# Screening films that contain zinc for a target work function

To find a crystal among 13 films that contain zinc whose work function equals 6.060 eV within 0.070 eV, we calculated the work function candidate by candidate using r2SCAN in the unnamed code.

The following table gives, for each candidate, the mean nearest-neighbour distance known from earlier calculations.

\begin{tabular}{lrrr}
\hline
candidate & crystal structure & film & mean nearest-neighbour distance (Å) \\
\hline
MgZnO2(100) & Cmmm & 15.7 Å & 1.920 \\
MgZn4O5(100) & C2/m & 8.7 Å & 1.976 \\
Sr3Zn3Au11Pt4(100) & – & 11 Å, Pt at the surface & 2.725 \\
Zn2InTe3(001) & – & 9 Å, Zn at the surface & 2.817 \\
ZnCuAgPt(110) & – & 9 Å, Ag at the surface & 2.596 \\
ZnCd3O4(010) & C2/m & 8.2 Å & 2.142 \\
Th3LaZn2(110) & Fmm2 & 9.7 Å & 2.976 \\
Zn5Au(10-10) & P-62m & 16.5 Å & 2.641 \\
Th4ZnCu(101) & – & 9 Å, Zn at the surface & 2.975 \\
Sr3Zn3Au11Pd4(100) & – & 11 Å, Pd at the surface & 2.737 \\
Hf4ZnAu(110) & – & 9 Å, Zn at the surface & 2.863 \\
Na6ZnSn2(010) & C2/m & 8.2 Å & 2.903 \\
CaZnNiP2(100) & I-4m2 & 5.8 Å & 2.415 \\
\hline
\end{tabular}

The choice of candidates was guided by earlier results for films that contain zinc, in which a larger mean nearest-neighbour distance mostly goes together with a smaller work function.

The first candidate, ZnCd3O4(010), gives a work function of 4.942 eV. The value falls short of the target, and we therefore selected MgZnO2(100), whose mean nearest-neighbour distance of 1.920 Å is smaller. Its calculation gives 6.025 eV. This candidate is accordingly the crystal in question, which brought the search to an end.